# Finding the biaxial strain in the (0001) plane that gives V3Sb2 (R-3m) a chosen density

At which biaxial strain in the (0001) plane does the density of V3Sb2 (R-3m) reach 7.38 g/cm³, to within 0.02 g/cm³? Calculations with MACE-MPA-0 in MACE 0.3.16 are used to find out. Runs are possible at -2, -1, 0, +1 and +2 % and at no other settings.

Starting at +2 %, we obtain 7.21 g/cm³.

As things stand the result is too low. We know that stretching a crystal usually lowers its density, and this points towards 0 %. That setting gives 7.37 g/cm³.

The value lies inside the tolerance, so the search finishes with two runs.